## MgO (wurtzite): setting the minimum optical phonon frequency by varying the pressure

A minimum optical phonon frequency of 291.8 cm⁻¹, within 0.5 cm⁻¹, is targeted for MgO (wurtzite) by varying the pressure. All runs were made in VASP with PBEsol. Runs can only be performed at the following settings: 0, 1.5, 3, 4.5 and 6 GPa.

The first run, at 3 GPa, gives 293.0 cm⁻¹. As the result is too high and the direction is not yet clear from one point, 0 GPa was tried as well. This gives 192.2 cm⁻¹. The results at 0 GPa and 3 GPa bracket the target. A run at 1.5 GPa, between the two, yields 291.8 cm⁻¹. The target of 291.8 cm⁻¹ is thus met within tolerance, and the search stops here.

The runs are summarized in the following table, in chronological order.

| pressure (GPa) | min. optical phonon at Γ (cm⁻¹) |
|---|---|
| 3 | 293.0 |
| 0 | 192.2 |
| 1.5 | 291.8 |